Using VASP with PBEsol, runs at several values of the biaxial strain in the (0001) plane are made until the density of MnCoSn2O6 (R3) is within 0.01 g/cm³ of 6.69 g/cm³. Runs are available only at the following settings: -3.6, -2.4, -1.2 and 0 %.

The first run, at 0 %, gives 6.47 g/cm³. At this point the value is too low. We know that stretching a crystal usually lowers its density. Following that, the next choice is −2.4 %, and the result is 6.62 g/cm³.

A linear estimate based on the last two runs suggests −3.5 %. Since −3.6 % is the nearest setting available, that is where the next run goes. It gives 6.69 g/cm³. This is close enough to 6.69 g/cm³, so no further runs are needed.